**Looking among crystals of space group P4/mmm for a given Debye temperature**

Target: a Debye temperature of 353 K (tolerance 10 K) among 9 crystals of space group P4/mmm. I run PBEsol in Quantum ESPRESSO on one candidate after another. Earlier calculations give the following volume per atom for the candidates:

```json
[
  {"candidate": "Ca2SeS", "volume per atom (Å³)": 23.774},
  {"candidate": "TiAl2Co", "volume per atom (Å³)": 13.453},
  {"candidate": "Ba2SbF", "volume per atom (Å³)": 33.626},
  {"candidate": "TiTa2Ru3", "volume per atom (Å³)": 14.989},
  {"candidate": "Li2ICl", "volume per atom (Å³)": 21.542},
  {"candidate": "HfGeN2", "volume per atom (Å³)": 11.484},
  {"candidate": "CaPbTe2", "volume per atom (Å³)": 32.514},
  {"candidate": "Na2HF", "volume per atom (Å³)": 12.885},
  {"candidate": "Ba2TeS", "volume per atom (Å³)": 37.299}
]
```

My choice follows earlier results for crystals of space group P4/mmm, in which a larger volume per atom mostly came with a lower Debye temperature. I start with Li2ICl: 264 K. Since the value is too low, I pick TiTa2Ru3, whose volume per atom is smaller at 14.989 Å³. Result: 356 K. This is the crystal I was looking for, and the search ends after two runs.